## Which of the crystals of space group P6/mmm that contain aluminium has the wanted bulk modulus

There are 11 crystals of space group P6/mmm that contain aluminium to choose from, and the goal is a bulk modulus of 144 GPa within 4 GPa. Candidates are calculated in turn with PET-MAD-S 1.6 in UPET 0.3.1. The mean nearest-neighbour distance of each candidate is already known from earlier calculations:

\begin{tabular}{lr}
\hline
candidate & mean nearest-neighbour distance (Å) \\
\hline
NbAl2 & 2.65 \\
Ti4Al3 & 2.56 \\
HfAl2 & 2.71 \\
NaZn3Al & 2.64 \\
Sc2Nb2Al3 & 2.73 \\
NaAlGa3 & 2.78 \\
La2Al3Ga3Pt4 & 2.71 \\
Nb4Al3 & 2.63 \\
Sc2Zr2Al3 & 2.82 \\
CaAl2 & 2.86 \\
Sc2Hf2Al3 & 2.82 \\
\hline
\end{tabular}

The choice follows a trend seen in earlier results for crystals of space group P6/mmm that contain aluminium: those with a larger mean nearest-neighbour distance mostly have a lower bulk modulus. The first candidate is Sc2Zr2Al3, with a bulk modulus of 74 GPa. To bring the value up, the next candidate has a smaller mean nearest-neighbour distance: Nb4Al3 (2.63 Å). The result is 150 GPa. From the last two results, the linear estimate is a mean nearest-neighbour distance of about 2.65 Å. Among those left, NbAl2 is nearest with 2.65 Å. It gives 143 GPa. This is close enough to 144 GPa, and the search ends here after three runs.